**Tuning the density of Ca (fcc) by share of Ca replaced by Li**

Aim: to find the share of Ca replaced by Li at which the density of Ca (fcc) reaches 0.540 g/cm³, within 0.050 g/cm³. Method: PBE calculations in Quantum ESPRESSO. The available settings are limited to 0, 25, 50, 75 and 100 %, and each run uses one of these.

An initial run at 75 % returns 0.934 g/cm³. The result lies above the target. A single run cannot indicate the direction of change, so a second is made at 100 %, returning 0.569 g/cm³. The result agrees with the target of 0.540 g/cm³ to within the tolerance, so the search is complete after two runs.